**Finding the thickness of a film with (311) faces at which Ir (fcc) attains a chosen density of states near the Fermi level**

This section concerns the thickness of a film with (311) faces needed for the density of states near the Fermi level of Ir (fcc) to reach 1.27 states/eV per atom, within a tolerance of 0.02 states/eV per atom. I ran v2-sregTM calculations in VASP at successive settings. I took the crystal structures from earlier relaxations performed with r2SCAN. Calculations can be carried out only at the following settings: 3.5, 6.9, 10.4 and 13.9 Å.

The first run, at 10.4 Å, gave 1.14 states/eV per atom. With the result below the target and no direction yet known, I tried 3.5 Å next, which gave 1.58 states/eV per atom. I next ran at 6.9 Å, between 3.5 Å and 10.4 Å, whose results bracket the target. This gave 1.28 states/eV per atom. The result agrees with the target within the tolerance, and the search was complete after three runs.